Calculations with PBE (Quantum ESPRESSO 7.5) were run on one candidate after the other to find which of 12 crystals of space group C2 has a band gap of 3.7 eV, with a tolerance of 0.2 eV. For reference, the table below lists the formation energy of all candidates, taken from earlier calculations.

```json
[
  {"candidate": "Cs2BiAsO4", "formation energy (eV/atom)": -1.362},
  {"candidate": "TaNbSb2", "formation energy (eV/atom)": -0.049},
  {"candidate": "Sr5Zr3Si8", "formation energy (eV/atom)": -0.393},
  {"candidate": "LuYSi2O7", "formation energy (eV/atom)": -3.239},
  {"candidate": "YScAl2In2N6", "formation energy (eV/atom)": -0.745},
  {"candidate": "LaYNb2O8", "formation energy (eV/atom)": -3.144},
  {"candidate": "SiGe2PbO8", "formation energy (eV/atom)": -1.631},
  {"candidate": "VCo2Ni2Mo", "formation energy (eV/atom)": -0.067},
  {"candidate": "Cs2BiPO4", "formation energy (eV/atom)": -1.478},
  {"candidate": "Cs2BiSbO4", "formation energy (eV/atom)": -1.406},
  {"candidate": "Si3Pb2C5", "formation energy (eV/atom)": 0.485},
  {"candidate": "LaYSi2O7", "formation energy (eV/atom)": -3.190}
]
```

The choice of candidates was guided by earlier results for crystals of space group C2, in which those with a higher formation energy mostly show a smaller band gap. Calculation starts with VCo2Ni2Mo, which gives 0.0 eV. Since the value falls short, a candidate with a lower formation energy comes next. That is LaYSi2O7 (-3.190 eV/atom), which gives 4.8 eV. As the value is above the target, SiGe2PbO8 is chosen next for its higher formation energy of -1.631 eV/atom, and it gives 1.7 eV. Since the value is below the target, the next choice is LaYNb2O8, whose formation energy is lower at -3.144 eV/atom. The result is 3.8 eV. The search thus ends with this crystal, which meets the target within the tolerance.